From 12 crystals of the CdI2 type, a crystal with a Fermi velocity of 11.44 ×10⁵ m/s, within 0.40 ×10⁵ m/s, was sought. Each candidate was calculated individually with r2SCAN in GPAW 26.7.0.

The table below gives the volume per atom for each candidate, as obtained in previous calculations.

```
candidate	volume per atom (Å³)
Al2Ni	13.48
BaSi2	25.74
Al2Pb	22.18
GaIn2	23.64
AgAu2	17.63
Fe2Ni	11.60
W2C	12.50
Al2In	19.42
Ga2Pb	23.54
Ga2Cu	14.95
Al2Cu	14.32
NiIr2	13.17
```

Earlier results for crystals of the CdI2 type had shown a tendency for those with a larger volume per atom to have a higher Fermi velocity as well, and the search made use of this. The initial candidate, Al2Pb, gave a Fermi velocity of 12.66 ×10⁵ m/s. The result was too high, so a crystal with a smaller volume per atom was chosen next: Al2In, with a volume per atom of 19.42 Å³. It gave 13.59 ×10⁵ m/s. The rule of thumb failed for Al2In, whose result lay further from the target. The volume per atom alone was therefore not decisive, and the search went on. Since the value exceeded the target, the next candidate had a smaller volume per atom. This was AgAu2 (17.63 Å³), which gave 13.69 ×10⁵ m/s. Contrary to the expected trend, AgAu2 gave a value further from the target, which showed that the volume per atom was not the sole factor. The search was continued. The next candidate, Ga2Cu, was chosen for its smaller volume per atom of 14.95 Å³, because the previous value was too high. It gave 11.49 ×10⁵ m/s. This crystal met the requirement, and the search ended after four runs.